### Finding a crystal with a specified work function among films that contain titanium

For 11 films that contain titanium, the aim is to find one with a work function of 3.676 eV (tolerance 0.070 eV). The work function was obtained one candidate at a time, using PBEsol in GPAW. The following table lists the previously calculated mean nearest-neighbour distance of each candidate.

| candidate | crystal structure | film | mean nearest-neighbour distance (Å) |
|---|---|---|---|
| HfTiN2(110) | P4/mmm | 6.6 Å | 2.124 |
| ZrTiN2(110) | P4/mmm | 4.4 Å | 2.102 |
| TiWC(11-20) | P3m1 | 7.5 Å | 2.053 |
| Ti2C(001) | Fd-3m | 8.5 Å | 2.071 |
| TiAl2(010) | Cmmm | 18.1 Å | 2.712 |
| Ti2SiGe3(001) | P2/c | 4.3 Å | 2.543 |
| Ti3MoN2(010) | Imm2 | 4.1 Å | 2.005 |
| ZrTiSi2(100) | – | 7 Å, Ti at the surface | 2.491 |
| TiTa2Si6(001) | C222 | 19.7 Å | 2.562 |
| TiMoN(110) | I4_1md | 5.9 Å | 1.964 |
| TiCu(11-20) | WC type | 5.3 Å | 2.463 |

Since earlier results for films that contain titanium show that a larger work function is mostly found together with a larger mean nearest-neighbour distance, the candidates were chosen accordingly.

1. A first calculation for Ti2C(001) yields 3.856 eV.
2. The value is too high. A candidate with a smaller mean nearest-neighbour distance, TiMoN(110) at 1.964 Å, was calculated next and yields 3.593 eV.
3. A straight line through the last two results puts the target at a mean nearest-neighbour distance of about 1.998 Å. Of the remaining candidates, Ti3MoN2(010) comes nearest (2.005 Å), and it gives 3.339 eV.
4. Against expectation from mean nearest-neighbour distance, the result for Ti3MoN2(010) is further off. Thus mean nearest-neighbour distance is not all that counts, and the search proceeds. As the result is below the target, TiWC(11-20) was chosen next for its larger mean nearest-neighbour distance (2.053 Å). This gives 3.709 eV.

This crystal is thus the one that was sought, found after four runs.